At which biaxial strain in the (100) plane does the onset of strong absorption of BeO (P4_2/mnm) reach 8.583 eV? We allow a tolerance of 0.020 eV and find the answer with SCAN calculations in VASP 6.6.1. Only the following settings are open to us for calculations: 0, +1, +2 and +3 %. Any answer must come from one of these.

The first run, at 0 %, gives 8.832 eV. A value that is too high at an extreme setting narrows the search a good deal: only the settings on one side are left. Following this, we move on to +1 %. The calculation gives 8.703 eV. The last two runs define a straight line, and that line reaches the target near +1.9 %. The closest setting on offer is +2 %. It gives 8.579 eV. We have reached 8.583 eV within the tolerance, and the search ends here.